**Screening crystals that contain niobium for a target minimum direct gap**

This search covers 10 crystals that contain niobium, and the aim is a minimum direct gap of 1.2 eV within 0.1 eV. Candidates are calculated one by one with PBE+D2 in Quantum ESPRESSO. The crystal structures had been relaxed with PBE before these calculations.

Already known for all candidates, the mean atomic mass is listed below.

```
candidate   structure  mean atomic mass (u)
NbCuO3            R-3                    41
NbCuO3           C2/m                    41
KNbO3             R3m                    36
KLiNb2O6           R3                    33
NaNbO3            R3m                    33
NaLiNb2Se6         R3                    69
KNbO3            Amm2                    36
NbCuO3           R-3c                    41
NbCuO3            R3c                    41
NaLiNb2O6          R3                    31
```

For crystals that contain niobium, earlier results point to a link: a higher mean atomic mass usually comes with a smaller minimum direct gap. The search uses this as a guide.

The search opens with KLiNb2O6, which gives 4.0 eV. Too high. Next comes NbCuO3 (R-3), whose mean atomic mass is higher, at 41 u, and its result is 1.2 eV. Thus the crystal being looked for is found after two runs.